## The minimum direct gap across crystals that contain arsenic and the search for a chosen value

This section seeks, among 10 crystals that contain arsenic, a crystal whose minimum direct gap equals 1.86 eV to within 0.07 eV, with each candidate calculated in turn using HSEsol as implemented in VASP 6.6.1. The geometries were not relaxed anew here, but taken from an earlier relaxation with PBEsol. The search can draw on the mean atomic mass, known for every candidate and set out in the table below.

```
candidate,mean atomic mass (u)
SrMg2As2 (P-3m1),57
Al3As2P (P3m1),44
LiCdAs (half-Heusler),65
AlBAs2 (R3m),47
GaAlAs2 (R3m),62
AlGa3InAs5 (Imm2),73
Al2GaAsN4 (Pm),32
AlInSbAs (P3m1),85
Al4AsP3 (P-43m),34
Ga2In4As3P3 (Cm),76
```

The choice of candidates is guided by earlier results for crystals that contain arsenic, in which the minimum direct gap is mostly smaller where the mean atomic mass is higher.

The search opens with AlInSbAs, for which the minimum direct gap comes to 0.65 eV. The result lies below the target, so the next candidate should have a lower mean atomic mass. This is SrMg2As2, whose mean atomic mass is 57 u, and it yields 2.31 eV. The last two results, joined by a straight line, point to a mean atomic mass of about 65 u. The search therefore continues with LiCdAs, whose mean atomic mass of 65 u is the closest among those left, and obtains 0.68 eV. A linear estimate based on the last two results suggests a mean atomic mass of about 59 u. Of the remaining crystals, GaAlAs2 (62 u) lies nearest to this, and its result is 1.81 eV. This crystal thus meets the target of 1.86 eV, which concludes the search.